**Finding the number of layers that gives CdCl2 (R-3m) the wanted electron affinity**

For CdCl2 (R-3m), we search for the number of layers that gives an electron affinity of 3.92 eV within 0.02 eV, calculating each setting with HSE06@PBE in GPAW. Each crystal structure was first relaxed with PBE+D3(BJ), and the calculations started from these geometries. Keep in mind that calculations are available only at 1, 2, 3 and 4 layers, so the answer has to be one of these settings.

A first run at 3 layers gives 4.01 eV. The value is above the target. With only one point we cannot yet tell the direction, so we try 1 layer, which gives 3.71 eV. We now know the target lies between 1 layer and 3 layers. Trying 2 layers in that interval, we find 3.92 eV. That is close enough to the target of 3.92 eV, and the search ends after three runs.

To close, the table shows all runs in the order in which they were made.

| layers | electron affinity (eV) |
|---|---|
| 3 | 4.01 |
| 1 | 3.71 |
| 2 | 3.92 |